Which shear strain between [010] and [100] gives La2AuPt (Amm2) a mean nearest-neighbour distance of 3.0231 Å, within 0.0010 Å? Runs with PBEsol in VASP are carried out until this is settled. Calculations can be carried out only at the following settings: 0, +1.2, +2.4 and +3.6 %.

Starting at 0 %, the value comes out as 3.0450 Å. An initial value above the target, obtained at the limit of the range, left settings on only one side to try. Next was +1.2 %: 3.0405 Å. The direction is correct, yet the step was too small. We proceed to +2.4 % and obtain 3.0360 Å. The last step went in the right direction but not far enough, so the next run is made further on, at +3.6 %. It gives 3.0234 Å. This agrees with the target of 3.0231 Å within the tolerance, which concludes the search after four runs.